To determine which of 12 crystals of space group P-43m has an estimated Vickers hardness of 9.84 GPa (tolerance 0.50 GPa), successive PBEsol calculations were performed in VASP 6.6.1, one candidate at a time. The bulk modulus of each candidate, as obtained in earlier calculations, appears in the table below.

\begin{tabular}{lr}
\hline
candidate & bulk modulus (GPa) \\
\hline
Ga3BP4 & 99 \\
Si4GeSn3 & 65 \\
In4Sb3As & 46 \\
AlIn3As4 & 60 \\
In3BSb4 & 52 \\
GaAl3N4 & 199 \\
Si4Ge3C & 100 \\
Al4P3N & 104 \\
In3BP4 & 82 \\
Si4GeC3 & 162 \\
Al3BP4 & 100 \\
AlGa3P4 & 85 \\
\hline
\end{tabular}

In previous work on crystals of space group P-43m, crystals with a higher bulk modulus were found for the most part to have a higher estimated Vickers hardness. This observation informed the order in which candidates were examined.

We began with Si4GeC3, for which the estimated Vickers hardness was calculated to be 16.07 GPa.

To lower the value, a candidate with a lower bulk modulus was selected. Si4Ge3C, with 100 GPa, gave 9.85 GPa.

This crystal thus satisfies the target of 9.84 GPa and concludes the search.